Locating the share of C replaced by P at which TaNbC2 (P-6m2) attains a given volume per atom

Using PBE in VASP, we determined the share of C replaced by P required for the volume per atom of TaNbC2 (P-6m2) to equal 13.363 Å³ within 0.300 Å³. Runs are available at 0, 33.3, 50, 83.3 and 100 % and at no other settings.

The first calculation, at 83.3 %, gave 18.474 Å³. The value is too high, and one point alone does not indicate the direction of the trend. A second run at 50 % gave 16.517 Å³. The value moved towards the target without reaching it. A further calculation at 0 % returned 13.203 Å³. The result is within the tolerance, and no further runs were needed. In total the search took three runs. Interpolating between the runs, exactly 13.363 Å³ would be reached at about 2.4 %.